Among 11 crystals that contain chlorine, one with a band gap of 5.34 eV (tolerance 0.10 eV) is sought. The band gap is calculated candidate by candidate using PBE0@PBE in GPAW 26.7.0. The crystal structures were relaxed beforehand with LDA. The mean atomic mass of each candidate is already known and is listed below.

| candidate | structure | mean atomic mass (u) |
|---|---|---|
| Ba2Cl2O | Ibam | 72.3 |
| Li6CdCl8 | Fm-3m | 29.2 |
| BaBiClO2 | Cmcm | 82.8 |
| K4IBrCl2 | P2/c | 54.3 |
| CdBiClO2 | Cmcm | 77.8 |
| Li6MgCl8 | Fm-3m | 23.3 |
| PbBiClO2 | Cmcm | 96.7 |
| Cs2ICl | R-3m | 107.0 |
| Tl2TeCl6 | Fm-3m | 83.2 |
| SrBiClO2 | Cmcm | 72.8 |
| K4IBrCl2 | P2/m | 54.3 |

Among crystals that contain chlorine, a higher mean atomic mass has mostly gone with a smaller band gap in earlier results. The search uses this to pick the next candidate.

Li6MgCl8 is tried first and gives 8.56 eV. The value is above the target. The next candidate has a higher mean atomic mass: Tl2TeCl6, at 83.2 u, which gives 3.69 eV. The value is below the target. The next candidate has a lower mean atomic mass: K4IBrCl2 (P2/c), at 54.3 u, which gives 6.11 eV. The last two results, joined by a straight line, reach the target at a mean atomic mass of approximately 63.5 u. The next candidate is therefore Ba2Cl2O (72.3 u), giving 5.38 eV. This is the crystal being sought, so the search ends here.